## Exercise: screening crystals of space group Cmmm for a target volume per atom

Our target is a volume per atom of 16.7 Å³, with a tolerance of 0.6 Å³. The candidates are 11 crystals of space group Cmmm. We compute their volumes per atom one by one with MACE-MPA-0 in MACE 0.3.16.

Each candidate's mean atomic mass is given below. These values are known before the search begins.

```json
[
  {"candidate": "Fe5Co", "mean atomic mass (u)": 56.36},
  {"candidate": "Sn4SeS3", "mean atomic mass (u)": 81.25},
  {"candidate": "TaW5", "mean atomic mass (u)": 183.36},
  {"candidate": "Ba4CaZr5O15", "mean atomic mass (u)": 51.42},
  {"candidate": "CoNiF4", "mean atomic mass (u)": 32.27},
  {"candidate": "TaNiO4", "mean atomic mass (u)": 50.61},
  {"candidate": "Ga4As3N", "mean atomic mass (u)": 64.71},
  {"candidate": "Ba2Cu3O5", "mean atomic mass (u)": 54.53},
  {"candidate": "VGeO4", "mean atomic mass (u)": 31.26},
  {"candidate": "TaAsTe4", "mean atomic mass (u)": 127.71},
  {"candidate": "HfTaNb2C4", "mean atomic mass (u)": 74.16}
]
```

Earlier results give us a guide for crystals of space group Cmmm. The mean atomic mass and the volume per atom mostly rise together in them. So a higher mean atomic mass points to a larger volume per atom.

1. The search begins with CoNiF4, which gives 11.9 Å³.
2. The result falls short of the target. The next candidate should have a higher mean atomic mass. We take Ga4As3N, whose mean atomic mass is 64.71 u, and obtain 17.2 Å³.

That is close enough to 16.7 Å³. This crystal is our answer.